# Locating the biaxial strain in the (111) plane at which NiSe2 (Pa-3) attains a target volume per atom

The aim is to find the biaxial strain in the (111) plane that brings the volume per atom of NiSe2 (Pa-3) to 17.09 Å³ with a tolerance of 0.05 Å³. Calculations are carried out at the PBEsol level in VASP. The settings considered here are limited to -3, -1.5, 0, +1.5 and +3 %.

At 0 %, the first run returns 16.54 Å³. The present value is too low. Because stretching a crystal usually gives it more volume, the appropriate next setting is +3 %, and this yields 17.10 Å³.

The result agrees with 17.09 Å³ to within the tolerance, so the search ends here, after two runs in total. Interpolating between the calculated points, the target of 17.09 Å³ itself would be attained at about +2.95 %.